Tuning the mean nearest-neighbour distance of V6SiGe (Pm-3) by strain along [001] under uniaxial stress

The aim here is to find the strain along [001] under uniaxial stress at which V6SiGe (Pm-3) has a mean nearest-neighbour distance of 2.395 Å, to within 0.001 Å. The runs were done with PBE in Quantum ESPRESSO. Bear in mind that we can only look at -2.4, -1.2, 0, +1.2 and +2.4 %, since those are the settings for which runs can be done here.

The search begins at -1.2 %, which gives 2.381 Å. The value so far is too low. Since stretching a crystal usually moves its atoms apart, the next setting to try is 0 %, which gives 2.386 Å.

From the last two runs, a linear estimate places the target at about +2.2 %. At +2.4 %, the closest available setting, the result is 2.395 Å. That meets the target within the tolerance, which ends the search after three runs.

The runs described in this entry are summarised below, in the order in which they were run.

| strain (%) | mean nearest-neighbour distance (Å) |
|---|---|
| -1.2 | 2.381 |
| 0 | 2.386 |
| 2.4 | 2.395 |